**Selection of a crystal with a prescribed minimum direct gap from crystals of four elements**

The question considered is which of 8 crystals of four elements reaches a minimum direct gap of 5.019 eV, with a tolerance of 0.100 eV. The minimum direct gap is computed candidate by candidate, with PBE0 in VASP 6.6.1.

Values of mean nearest-neighbour distance from earlier calculations are available for all candidates and are shown here.

| candidate | mean nearest-neighbour distance (Å) |
|---|---|
| LiMg2GaS4 (I-42m) | 2.346 |
| AlCd2AgTe4 (I-42m) | 2.705 |
| AlCd2AuTe4 (I-42m) | 2.701 |
| LiMg2AlSe4 (I-42m) | 2.460 |
| KMg2GaS4 (I-42m) | 2.419 |
| SrGaSiH (P3m1) | 2.106 |
| Al4GeSb2Se (I-42m) | 2.526 |
| AlCd2CuTe4 (I-42m) | 2.685 |

For crystals of four elements, earlier results indicate that mean nearest-neighbour distance and minimum direct gap mostly move in opposite directions. Candidates with a larger mean nearest-neighbour distance are therefore expected to have a smaller minimum direct gap.

LiMg2AlSe4 is taken first. Its minimum direct gap comes out as 4.511 eV. Too low, so the search moves to a smaller mean nearest-neighbour distance. LiMg2GaS4, with 2.346 Å, gives 5.068 eV. The search therefore ends with this crystal, having required two runs in total.